To find the pressure that brings the density of LiGaAsCl (I2_12_12_1) to 3.432 g/cm³, within a tolerance of 0.030 g/cm³, a sequence of PET-MAD-S 1.6 calculations was run with UPET. Calculations are available only at 0, 1.5, 3 and 6 GPa, so the answer has to be drawn from these settings.

At 3 GPa, the initial calculation yields 3.715 g/cm³.
The result so far was too high, and since pressure raises the density, the next run used 1.5 GPa, which gave 3.573 g/cm³.
The last two results, joined by a straight line, point to a setting of about 0.0 GPa. The nearest one, 0 GPa, gives 3.414 g/cm³.
This value is within the tolerance of the target, so no further runs were needed, and the search was complete after three runs.